The question here is at which pressure the mean nearest-neighbour distance of Al4SbAsP2 (Pmm2) reaches 2.410 Å, within 0.003 Å. I answer it with calculations using PBE+D3 in CP2K. The calculations can be set up at 0, 1.5, 3 and 6 GPa, and at no other settings.

Starting at 0 GPa, the calculation gives 2.442 Å. The value so far is too high. Since pressure usually brings the atoms closer together, the next run moves to 1.5 GPa, which gives 2.425 Å. A straight line through the last two runs reaches the target at about 2.8 GPa. The nearest available setting is 3 GPa, which gives 2.410 Å. With this result inside the tolerance, the search is complete after three runs.